Calculations with PET-OMat-S+D3(BJ) in UPET were used to find at which pressure the lattice parameter a of Ti2Cd2P3Cl3 (C2/m) came to 16.906 Å, within 0.050 Å. The runs were restricted to the following settings: 0, 1.5, 3, 4.5 and 6 GPa.

A first calculation at 0 GPa yielded 17.202 Å. The value so far was too high. Since pressure usually shortens the lattice parameters, the next run used 3 GPa, which gave 16.621 Å. A straight line through the last two runs reached the target at about 1.5 GPa. The nearest available setting, 1.5 GPa, gave 16.884 Å. This was within the tolerance, and the search ended.